## Screening of crystals of three elements for a target band gap

The aim of this search is to identify, among 12 crystals of three elements, one whose band gap equals 1.516 eV to within 0.200 eV. Each candidate was calculated individually with GPAW at the RPBE level. Structural relaxation had been carried out with PBE before the present calculations.

The table below lists the candidates together with their mean atomic mass, which is known in advance.

```
candidate  structure  mean atomic mass (u)
SiGeO4            C2                 27.45
NiAuBi2        P-3m1                168.41
K2PtI6         Fm-3m                114.96
YNbO4           P2_1                 40.97
SiPbC2           R3m                 64.83
AlGa5N6         P31m                 38.30
Ga2AsP        Pmc2_1                 61.34
TiCoSi          Pnma                 44.96
LiAlO2          R-3m                 16.48
GeSnO4        P2_1/c                 42.56
NiIrSi2       Pmn2_1                 76.77
Ga5AsP4         Imm2                 54.74
```

Among crystals of three elements, a higher mean atomic mass has in earlier results mostly gone with a smaller band gap. The selection of candidates was guided accordingly.

Starting with YNbO4, the calculated band gap is 2.895 eV.

Being above the target, this result points to a higher mean atomic mass. SiPbC2, with 64.83 u, was therefore calculated next and gives 0.587 eV.

The last two results, connected by a straight line, point to a mean atomic mass of around 55.23 u. Of those remaining, Ga5AsP4 lies nearest at 54.74 u and yields 1.390 eV.

Its value matches the target of 1.516 eV within the tolerance, so this is the crystal being looked for.